This section determines the biaxial strain in the (001) plane for which the density of HfNb2Pb3O9 (Cmmm) is 9.528 g/cm³ within 0.020 g/cm³. All runs use WC in SIESTA. Runs are available at -3, -2, -1 and 0 % and at no intermediate or further settings.

The run at 0 % is the first and gives 9.258 g/cm³.

So far the result is too low. From physics, stretching a crystal usually lowers its density. Accordingly, -2 % was run next, and it gave 9.515 g/cm³. This meets the target within the tolerance. The search stops here, with two runs made in total.